Calculations with rigid-ion Morse in LAMMPS, made for one candidate at a time, are to find which of 10 crystals of three elements has a longitudinal speed of sound of 7.620 km/s, within 0.100 km/s. The search can draw on the mean atomic mass of each candidate, already known and given in the table below.

```
candidate  structure  mean atomic mass (u)
SiGeO4         F-43m                 27.45
MgZn4O5       P6_3mc                 36.58
SiGeO4          Cmmm                 27.45
SrZrO3          Pnma                 45.37
Zr3SnO8          R-3                 43.36
Sr3Al2O6      I4/mmm                 37.53
SnSiO4          Cmmm                 35.13
CaZn5O6         P31m                 38.58
Si3Sn2O10       Imm2                 32.11
MgCoO2          R-3m                 28.81
```

Among crystals of three elements, a higher mean atomic mass has mostly gone together with a lower longitudinal speed of sound in earlier results, and the choice of candidates follows this trend. The first candidate is Si3Sn2O10, whose longitudinal speed of sound comes out as 6.132 km/s. Since the value is too low, SiGeO4 (F-43m) is chosen next for its lower mean atomic mass of 27.45 u. It yields 8.587 km/s. The last two results, joined by a straight line, point to a mean atomic mass of about 29.29 u. The next candidate is MgCoO2, whose mean atomic mass of 28.81 u comes closest, and it gives 7.651 km/s. With this result the search is complete after three runs, and this crystal is the one sought.